**Matching a target formation energy within a set of crystals that contain gallium**

We search 13 crystals that contain gallium for a crystal with a formation energy of -0.78 eV/atom, accepting deviations up to 0.10 eV/atom. Each candidate is calculated separately with LDA in GPAW.

The following table lists the volume per atom of each candidate, as known from earlier calculations.

| candidate | volume per atom (Å³) |
|---|---|
| Al5GaP2N4 (P31m) | 13.2 |
| Ga4TeSe2S (P3m1) | 24.0 |
| GaTe (zinc blende) | 32.9 |
| AlGaO3 (R32) | 9.1 |
| GaInSb2 (R3m) | 30.4 |
| La2AlGaAg4 (R-3m) | 20.6 |
| GaBi (CsCl type) | 23.7 |
| AlGaAg2Te4 (I-4) | 28.8 |
| AlGaCu2S4 (I-42m) | 17.8 |
| Al2GaInO6 (R3) | 9.6 |
| GaSb (wurtzite) | 27.6 |
| GaBP2 (P-4m2) | 15.4 |
| Ba2TaGaO6 (Fm-3m) | 12.7 |

In earlier results for crystals that contain gallium, those with a larger volume per atom have mostly shown a higher formation energy too, and the selection of candidates relies on this. As the first candidate we take Al2GaInO6. Its formation energy comes out at -2.67 eV/atom. To raise the value toward the target, a crystal with a larger volume per atom is chosen next: GaBi, at 23.7 Å³, which gives 0.11 eV/atom. By a straight line through the last two results, the target lies near a volume per atom of 19.2 Å³. AlGaCu2S4 comes closest among the rest (17.8 Å³) and gives -0.81 eV/atom. This lies within the tolerance around the target of -0.78 eV/atom, so this crystal is the one sought, found after three runs.